TaC (rock salt): determination of the biaxial strain in the (001) plane required for a specified Fermi velocity

The task is to find the biaxial strain in the (001) plane at which the Fermi velocity of TaC (rock salt) reaches 10.070 ×10⁵ m/s, to within 0.020 ×10⁵ m/s. Calculations with r2SCAN in the unnamed code are used to answer it. For this study, calculations are possible at -1.6, -0.8, 0, +0.8 and +1.6 % and at no other setting.

The first run, at 0 %, gives 9.997 ×10⁵ m/s. This is too low, and a single run does not show which way to go, so a second run was made at +0.8 %. It gives 9.883 ×10⁵ m/s.

The last two runs, joined by a straight line, point to about −0.51 %. The run at −0.8 %, the nearest available, gives 10.068 ×10⁵ m/s. The result is within tolerance of the target of 10.070 ×10⁵ m/s, and the search closes here.